### Adjustment of the strain along [1-100] under uniaxial stress to reach a chosen volume per atom for MoSe2 (P6_3/mmc)

The aim here is to find the strain along [1-100] under uniaxial stress at which MoSe2 (P6_3/mmc) has a volume per atom of 19.39 Å³, within 0.01 Å³, using LDA calculations in SIESTA 5.4.2. The permitted settings are fixed at -2.25, -1.5, -0.75 and 0 %, and no other values can be requested.

Starting at 0 % gives a value of 19.67 Å³.
At this point the result is too high. It is known that stretching a crystal usually gives it more volume, so the search moves to -1.5 %, obtaining 19.48 Å³.
A linear estimate from the last two results puts the target at roughly -2.21 %, so the next run is at -2.25 %. It gives 19.39 Å³.
That is within the tolerance of the target value, and no further runs are needed.

For reference, the runs are tabulated below in the sequence in which they were made.

| strain (%) | volume per atom (Å³) |
|---|---|
| 0 | 19.67 |
| -1.5 | 19.48 |
| -2.25 | 19.39 |